The task was to find the pressure that brought the volume per atom of Zr3HfO8 (Pmmm) to 11.157 Å³, within 0.020 Å³. Each run was an optB88-vdW calculation done in SIESTA 5.4.2. We restricted ourselves to 0, 3, 6 and 9 GPa, because no calculations could be carried out at any other setting.

At 3 GPa, the first calculation gave 11.040 Å³. We were too low at this stage. Since pressure lowers the volume per atom, we moved to 0 GPa, on the side that should correct this. That run gave 11.166 Å³. This was within the tolerance, so the search stopped here.